The question considered here is which of 12 crystals that contain silicon has a density of 3.101 g/cm³, within 0.200 g/cm³. The density is calculated for one candidate at a time with PET-OMAD-S in UPET.

Each candidate is listed below with its mean atomic mass, a quantity already known:

| candidate | mean atomic mass (u) |
|---|---|
| Si2Ge3Sn (I-4m2) | 65 |
| ZrTiSi2Ge2 (F222) | 57 |
| Si9GeC2 (Pm) | 29 |
| Si4Sn (R-3m) | 46 |
| Ti3MoSi2Ge2 (Pmm2) | 55 |
| ZrSi2Ge3N8 (C2) | 34 |
| Si3Ge3N8 (Pm) | 30 |
| Hf3Ti2Si3 (P6_3/mcm) | 89 |
| Pt8SiGe3 (P4/mmm) | 151 |
| Si4GeSn (Cm) | 51 |
| ZnCu2SiTe4 (I-42m) | 91 |
| SiGe (Ama2) | 50 |

For crystals that contain silicon, previous results indicate that the density is mostly higher where the mean atomic mass is higher. The choice of the next candidate is based on this trend.

The first calculation concerns ZrSi2Ge3N8, and the result is 5.051 g/cm³.

As the result exceeds the target, the next candidate should have a lower mean atomic mass. Si9GeC2, with 29 u, gives 2.977 g/cm³.

This crystal is the one sought, and the search concludes after two runs.